For Si3Ge2Sn3C4 (P3m1), the question was which strain along [1-100] under uniaxial stress would bring the density to 5.28 g/cm³, within 0.01 g/cm³. Runs with rev-vdW-DF2 in VASP 6.6.1 were made to settle it. Calculations were limited to the settings -4.5, -3, -1.5 and 0 %.

At −4.5 %, the first calculation gave 5.38 g/cm³.

The result so far was too high. Since stretching a crystal usually lowers its density, the next run used −1.5 %, which gave 5.28 g/cm³.

The value was within the tolerance of the target, which ended the search.